Finding the strain along [010] under uniaxial stress that gives Si7Ge3 (Cm) the wanted minimum direct gap

The goal is a minimum direct gap of 0.498 eV for Si7Ge3 (Cm), with a tolerance of 0.010 eV, and the setting we vary is the strain along [010] under uniaxial stress. Each run is a PBE calculation in GPAW 26.7.0. The set of possible runs is limited to -2.4, -1.6, -0.8 and 0 %.

We start at 0 % and get 0.745 eV. So the opening run was at the edge of the range, and it gave too high a value. There is no room to go further out, which means every remaining candidate is on one side. We take −1.6 % next and get 0.595 eV.

A linear estimate from the last two points puts the target near −2.63 %. So we go to −2.4 %, the closest available setting, and get 0.492 eV. That is within the tolerance, so the search ends here, after three runs.